The question is at which strain along [001] under uniaxial stress the volume per atom of MgScNO (P4/mmm) reaches 10.35 Å³, within 0.01 Å³. We answer it with PBEsol calculations in VASP. Keep in mind that the calculations are available at -2.4, -1.2, 0, +1.2 and +2.4 % and at no other settings.

We start at -1.2 %. This gives 10.42 Å³. The current value is too high, and stretching a crystal usually gives it more volume. This points to -2.4 % as the next setting. The run gives 10.35 Å³. This falls inside the tolerance, so no further runs are needed. In total the search took two runs.